We want the mean nearest-neighbour distance of K3BiO3 (P2_13) to come to 2.321 Å, within 0.001 Å, by changing the biaxial strain in the (111) plane. Calculations with PBEsol in GPAW show when it does. Keep in mind that runs can be done at -2.25, -1.5, -0.75 and 0 % and nowhere in between.

At 0 %, the first result is 2.330 Å.

Because stretching a crystal usually moves its atoms apart, a value that is too high points to -1.5 %. That run gives 2.322 Å.

That is close enough to the target of 2.321 Å, and we are done after two runs.